# TiO2 (I4_1/amd): biaxial strain in the (110) plane required for a given minimum direct gap

For TiO2 (I4_1/amd), the biaxial strain in the (110) plane giving a minimum direct gap of 2.267 eV, to within 0.010 eV, was sought through a series of calculations with RPBE in SIESTA 5.4.2. Calculations could be carried out only at -3, -2, -1 and 0 %.

Starting at 0 %, the calculation returned 2.378 eV. The value from the first run was too high, and that run had already used a setting at the limit of the range. This left settings on one side only. The run with -1 % gave 2.346 eV.

A straight line through the last two runs reached the target at about -3.5 %. The nearest available setting, -3 %, gave 2.245 eV. The runs at -3 % and -1 % enclosed the target. A run at -2 %, lying between them, gave 2.303 eV. -3 % and -2 % were neighbouring settings, and the target of 2.267 eV lay between their results, but neither result was within the tolerance. The closer one came from -3 %, with 2.245 eV. A straight line between the two results reached 2.267 eV at about -2.6 %.